Which of 14 crystals of three elements has an effective electron mass of 0.515 mₑ, to within 0.030 mₑ? The effective electron mass is calculated for one candidate at a time, with PBE+D3 in CP2K.

Earlier calculations have already provided the band gap for all the candidates, which are listed here.

```
candidate	structure	band gap (eV)
Cs2ClF	R-3m	4.834
Si3CO8	C2	6.257
BaGeO3	R32	0.618
CuAg3I4	P-43m	1.011
GaInS2	R3m	0.829
Ga2TeSe	P3m1	0.369
SnPbCl6	R3	2.321
SiSn3C4	P-43m	1.813
AlIn3O6	R3	1.512
In2SeS	P-6m2	0.367
Si5SnC6	P3m1	0.830
HgPbTe2	R3m	0.309
MgZnSe2	Cm	1.724
Na2HgO2	I4/mmm	1.663
```

Among crystals of three elements, a larger band gap has mostly gone with a larger effective electron mass in earlier results. This helps us decide which candidate to try.

1. The first candidate is CuAg3I4, whose effective electron mass comes out at 0.157 mₑ.
2. The result is below the target, so we move to a crystal with a larger band gap. We choose SnPbCl6 (2.321 eV), which gives 1.520 mₑ.
3. A linear estimate from the last two results suggests a band gap of about 1.355 eV. Among those left, AlIn3O6 is nearest, with 1.512 eV. Its result is 0.191 mₑ.
4. From a straight line through the two most recent results, we need a band gap of about 1.709 eV. MgZnSe2, with 1.724 eV, is the closest of the remaining candidates and gives 0.137 mₑ.
5. The result for MgZnSe2 moved away from the target, against the rule of thumb, so the band gap is not all that matters. The search continues. Since the value is too low, we try SiSn3C4, whose band gap is larger at 1.813 eV. The result is 0.509 mₑ.

This crystal meets the requirement, so no further candidates need to be checked.